# The biaxial strain in its plane at which GaInS2 (single layer) reaches a target film height

We search for the biaxial strain in its plane that sets the film height of GaInS2 (single layer) to 4.97 Å within 0.01 Å. Each run uses PBEsol in Quantum ESPRESSO 7.5. Calculations are available only at -3, -1.5, 0, +1.5 and +3 %.

We begin with +3 %, which gives 4.81 Å. Starting from the end of the range gives a value that falls short of the target. All remaining settings lie on one side. The next choice is +1.5 %, giving 4.86 Å. Fitting a straight line to the last two points gives roughly -1.8 %. The nearest setting we can use is -1.5 %. It returns 4.97 Å. With this result inside the tolerance, the search stops.